For Ti4TeS7 (Pm), we seek the biaxial strain in the (001) plane giving a volume per atom of 19.57 Å³, with a tolerance of 0.04 Å³, from PBE+D3(BJ) calculations carried out in VASP 6.6.1. Calculations are available only at -2, -1, 0, +1 and +2 %.

We begin at 0 %, which gives 19.36 Å³.

It is known that stretching a crystal usually gives it more volume. As the result was too low, the search moved to +1 % and obtained 19.57 Å³.

The target of 19.57 Å³ is thus met within the tolerance, and the search stops here.